This search runs through 8 crystals that contain yttrium one at a time, calculating the elastic constant C11 with PET-OMat-S in UPET, until one gives 174.83 GPa within 4.00 GPa.

Known values of the formation energy, from previous calculations, for all candidates:

```
candidate          formation energy (eV/atom)
YHg (CsCl type)                         -0.52
YAlPt (P-62m)                           -1.14
YMgAuSn (F-43m)                         -0.63
YSc3N (Pm-3m)                           -0.54
LiY3Hg2Pd2 (R-3m)                       -0.32
YRhAs (I4_1md)                          -1.07
YAs (rock salt)                         -1.56
Y3InN4 (P4/mmm)                         -1.27
```

Previous results on crystals that contain yttrium indicate that the elastic constant C11 is mostly lower when the formation energy is higher. This trend directs the search. The first candidate is YSc3N. Its elastic constant C11 comes out as 85.86 GPa. Too low. A crystal with a lower formation energy is chosen, YAlPt (-1.14 eV/atom), and gives 141.48 GPa. Linear estimate from the last two results: a formation energy of about -1.50 eV/atom. The closest remaining candidate is YAs, at -1.56 eV/atom. Result: 173.62 GPa. The crystal meets the criterion, so no further candidate is needed. Total: three runs.